# Finding the biaxial strain in the (0001) plane that gives HfMnO3 (R3c) the minimum direct gap we want

We now use GPAW and PBE to find out at what biaxial strain in the (0001) plane the minimum direct gap of HfMnO3 (R3c) comes to 2.118 eV, allowing a tolerance of 0.005 eV. Only the following settings are available for the runs: -0.75, 0, +0.75 and +1.5 %.

We begin at -0.75 %, which gives 2.174 eV.

Our first run sat at one end of the range of settings, and the value it gave was too high. The only way forward is towards the other end, so we try +0.75 % next and obtain 2.120 eV. This is near enough to 2.118 eV, so we stop after two runs.